I sought the biaxial strain in the (010) plane at which the density of Hf2NiCu (Amm2) comes to 12.267 g/cm³ with a tolerance of 0.010 g/cm³, running PBEsol calculations in VASP at several settings. The available data are limited to the settings -0.8, 0, +0.8 and +1.6 %.

The first run, at 0 %, gives 12.393 g/cm³. The value so far is too high. Since stretching a crystal usually lowers its density, I move to +0.8 %, which gives 12.321 g/cm³.

The straight line through the previous two results meets the target near +1.40 %. I chose +1.6 % as the closest setting and obtained 12.260 g/cm³. With this result inside the tolerance, no further runs are needed. The search took three runs.

I summarise the runs of this section in the table below, keeping the order in which they were done.

| strain (%) | density (g/cm³) |
|---|---|
| 0 | 12.393 |
| 0.8 | 12.321 |
| 1.6 | 12.260 |